For InP (wurtzite), the pressure is sought at which the lattice parameter a comes to 4.133 Å, within 0.002 Å. Each run is a calculation with PET-MAD-S 1.6 in UPET 0.3.1. The set of settings at which calculations were possible is limited to 0, 0.5, 1 and 1.5 GPa.

At 0.5 GPa, the initial run yields 4.153 Å.
Given that the present result is too high, and given that pressure usually shortens the lattice parameters, the appropriate next setting is 1.5 GPa. It gives 4.132 Å.
The result is therefore within the tolerance, and the search concludes.